ZnSe (wurtzite): matching a target Poisson's ratio by varying the share of Zn replaced by Mg

We searched for the share of Zn replaced by Mg that gave ZnSe (wurtzite) a Poisson's ratio of 0.31, within 0.01. The calculations used PBEsol in VASP. The available settings were 0, 25, 50, 75 and 100 %. No others could be used.

We started at 50 %. The result was 0.34. This was too high. With one run only, the direction was unknown. A run at 0 % gave 0.31. The target was 0.31, and this result fell within the tolerance. The search ended.